## Search for a maximum zone-centre phonon frequency without LO shift target among crystals that contain gold

Target: maximum zone-centre phonon frequency without LO shift = 139 cm⁻¹ ± 10 cm⁻¹. Candidates: 8 crystals that contain gold. Method: MACE-MPA-0 in MACE 0.3.16, one candidate per run. The mean nearest-neighbour distance of each candidate is known from earlier calculations and is listed below.

```json
[
  {"candidate": "AlCu5Au2", "structure": "I4/mmm", "mean nearest-neighbour distance (Å)": 2.58},
  {"candidate": "GaIn3Au3Sb", "structure": "R3m", "mean nearest-neighbour distance (Å)": 2.84},
  {"candidate": "LuYAu6", "structure": "R-3m", "mean nearest-neighbour distance (Å)": 2.94},
  {"candidate": "NdCoAuSi3", "structure": "P-6m2", "mean nearest-neighbour distance (Å)": 2.56},
  {"candidate": "V6AuSi", "structure": "Pm-3", "mean nearest-neighbour distance (Å)": 2.37},
  {"candidate": "LiTa2Au", "structure": "Pmmm", "mean nearest-neighbour distance (Å)": 2.68},
  {"candidate": "AuO2", "structure": "Fd-3m", "mean nearest-neighbour distance (Å)": 2.13},
  {"candidate": "CrAuSe2", "structure": "P-3m1", "mean nearest-neighbour distance (Å)": 2.68}
]
```

For crystals that contain gold, earlier results indicate that the maximum zone-centre phonon frequency without LO shift is mostly lower where the mean nearest-neighbour distance is larger. The search uses this as a guide.

NdCoAuSi3 is calculated first. Its maximum zone-centre phonon frequency without LO shift is 386 cm⁻¹. Since the value lies above the target, LuYAu6 is chosen for its larger mean nearest-neighbour distance of 2.94 Å. It yields 138 cm⁻¹. The tolerance is met, and this crystal is the one looked for. The search took two runs.